**Search among crystals of space group I4/mmm for a target elastic constant C44**

Among 11 crystals of space group I4/mmm, one with an elastic constant C44 of 88.74 GPa (tolerance 5.00 GPa) is sought. Each candidate is calculated in turn at the PBEsol level in the unnamed plane-wave code. Values of volume per atom for each candidate, from earlier calculations, are listed below.

```
candidate  volume per atom (Å³)
Ga3InN4                    10.3
W4Mo3                      15.5
HfTi2CN2                   10.3
TaAs2                      16.3
Ti3Ru2                     14.5
ThAl8Pd4                   16.2
ScPd7As2                   15.9
CuAg3                      15.4
V2Al                       13.8
HfTa3C4                    11.2
Hf4TiN5                    11.1
```

Earlier results show that elastic constants C44 of crystals of space group I4/mmm mostly fall as their volumes per atom rise. The choice of candidates follows this.

1. Starting with HfTa3C4, the result is 183.79 GPa.
2. Since the value is above the target, ThAl8Pd4 is chosen next for its larger volume per atom of 16.2 Å³. It yields 64.06 GPa.
3. From a straight line through the two most recent results, the target lies at a volume per atom of about 15.2 Å³. The next run is therefore CuAg3 (volume per atom 15.4 Å³), giving 54.59 GPa.
4. CuAg3 moved the result away from the target. The volume per atom is evidently an incomplete guide, and the search continues. Since the value is below the target, V2Al is chosen next for its smaller volume per atom of 13.8 Å³. It yields 123.40 GPa.
5. The linear estimate is a volume per atom of about 14.6 Å³. Among the candidates not yet calculated, Ti3Ru2 is closest with 14.5 Å³. It gives 91.27 GPa.

The target is reached with Ti3Ru2 (91.27 GPa), after five runs.